### Finding a wanted electron affinity among films that contain selenium

My question here is which of 10 films that contain selenium reaches an electron affinity of 3.60 eV, with a tolerance of 0.03 eV. I answered it by calculating candidates one after another with PBEsol in SIESTA 5.4.2. The atomic positions and cell shapes are those obtained by an earlier relaxation with r2SCAN. The following table summarises the band gap of each candidate, taken from calculations carried out earlier.

<table>
<tr><th>candidate</th><th>crystal structure</th><th>film</th><th>band gap (eV)</th></tr>
<tr><td>Cd5TeSe2S2(100)</td><td>I-4m2</td><td>8.6 Å</td><td>1.294</td></tr>
<tr><td>ZnSe(11-20)</td><td>wurtzite</td><td>8.1 Å</td><td>2.421</td></tr>
<tr><td>Lu2Se3(010)</td><td>Immm</td><td>11.0 Å</td><td>1.458</td></tr>
<tr><td>Cd5SeS4(11-20)</td><td>R3m</td><td>6.2 Å</td><td>1.883</td></tr>
<tr><td>MgPbSeS(11-20)</td><td>P-6m2</td><td>7.9 Å</td><td>1.647</td></tr>
<tr><td>ZrHfSe4(010)</td><td>P2_1/m</td><td>5.9 Å</td><td>0.607</td></tr>
<tr><td>Sn3TeSeS(11-20)</td><td>P3m1</td><td>6.4 Å</td><td>0.573</td></tr>
<tr><td>Cu2GeSe3(100)</td><td>Imm2</td><td>4.0 Å</td><td>0.806</td></tr>
<tr><td>InAgSe2(110)</td><td>I-42d</td><td>10.9 Å</td><td>1.058</td></tr>
<tr><td>Pb2SeS(100)</td><td>P4/nmm</td><td>4.3 Å</td><td>1.587</td></tr>
</table>

My choice is guided by earlier results for films that contain selenium, in which those with a larger band gap mostly show a smaller electron affinity. I began with InAgSe2(110), for which the electron affinity comes out as 4.53 eV. As the value is too high, I went on to ZnSe(11-20), whose band gap of 2.421 eV is larger. The calculation gives 3.59 eV. This is the crystal I was looking for, so the search ends here, after two runs.